# Biaxial strain in the (001) plane needed for a chosen strain normal to the plane in YScSi2O7 (C2)

We look for the biaxial strain in the (001) plane at which YScSi2O7 (C2) has a strain normal to the plane of 1.10 %, within 0.10 %. The runs use PBE in VASP 6.6.1. Calculations exist for -1, -0.5, +0.5 and +1 % and for no other settings.

At +1 %, the first run gives -1.04 %. So far the result is too low. We know that a crystal that is stretched in a plane usually gets thinner across it. This points to -0.5 %, which gives 0.52 %.

A straight line through the last two runs reaches the target near -1.06 %. The closest available setting is -1 %, which gives 1.04 %. This is within the tolerance, so the search ends.